Calculations with vdW-DF-C09 in SIESTA are used to search 14 crystals that contain carbon for one with a formation energy of 0.299 eV/atom, within 0.070 eV/atom. Only one candidate is calculated at a time.

For each candidate, the volume per atom has been calculated previously. These values are collected in the table.

```
candidate,structure,volume per atom (Å³)
HfTiC,R3m,14.41
Zr4Hf4C3N5,Cm,12.04
TiC,rock salt,9.99
FePbCO2,P4/mmm,11.63
TaNbCN,P6_3mc,11.03
Si3C,P3m1,14.84
TiSi4C5,I-4m2,11.07
CaFeCO2,P4/mmm,10.87
V2CN,P4/mmm,8.71
Ge4Pb7C3,R3m,26.53
Ge3C,P3m1,17.58
VMoC,P3m1,11.51
GeSn3C2,Imm2,20.10
Sn3C,P3m1,23.80
```

For crystals that contain carbon, earlier results indicate that the formation energy is mostly higher where the volume per atom is larger. This trend is used in choosing the next candidate.

A first calculation is made for CaFeCO2, giving -1.060 eV/atom.

A value below the target calls for a crystal with a larger volume per atom. The choice falls on GeSn3C2 (20.10 Å³), which yields 0.688 eV/atom.

From a linear estimate based on the last two results, the target should be met at a volume per atom near 18.05 Å³. The closest candidate left is Ge3C, with 17.58 Å³, for which 0.598 eV/atom is obtained.

Since the result exceeds the target, the next candidate should have a smaller volume per atom. Si3C is chosen (14.84 Å³), and 0.292 eV/atom is obtained.

Since the target of 0.299 eV/atom is met within the tolerance, this crystal is taken as the answer.